At which strain along [100] under uniaxial stress does the volume per atom of InCuAu2Sn4 (P2/m) reach 23.633 Å³, within 0.008 Å³? Calculations with r2SCAN in VASP 6.6.1 answer this. Calculations are available only at the following settings: 0, +0.75, +1.5 and +2.25 %.

The search begins at 0 %, where the result is 23.575 Å³. The value so far is too low. Since stretching a crystal usually gives it more volume, the next setting should lie on the side this indicates, so we try +1.5 %. It gives 23.683 Å³. A linear estimate from the last two runs puts the target at about +0.81 %. The nearest setting we can use is +0.75 %, and it gives 23.631 Å³. With this, the target of 23.633 Å³ is met within the tolerance, and the search is complete.